### Searching crystals that contain sulfur for a desired band gap

Using HSE06@PBE in GPAW 26.7.0, we went through 9 crystals that contain sulfur one candidate at a time, looking for one with a band gap of 1.30 eV, within 0.02 eV. We used structures that had previously been relaxed with PBE+D3(BJ).

We start from the mean atomic mass, known in advance for all candidates:

```
candidate          mean atomic mass (u)
WMo3Te2Se4S2 (Pm)                  92.2
WMo2S6 (Cm)                        63.1
ZrHf3Se4S4 (P3m1)                  89.2
Mo4Se5S3 (Cm)                      72.9
Bi2Sb2Se3S3 (R3m)                  99.5
Al8Te2Se5S (P3m1)                  56.1
Ga8Se7S (Cm)                       71.4
ZrSnS4 (P-3m1)                     56.4
GaS (P6_3/mmc)                     50.9
```

For crystals that contain sulfur, earlier results indicate that the band gap is mostly smaller where the mean atomic mass is higher. We rely on this when choosing candidates.

For GaS, the first candidate, we obtain 2.27 eV. The value lies above the target, so we move to ZrHf3Se4S4, whose higher mean atomic mass of 89.2 u should help. It gives 1.31 eV. This is close enough to 1.30 eV to satisfy the tolerance, and we take this crystal as the result.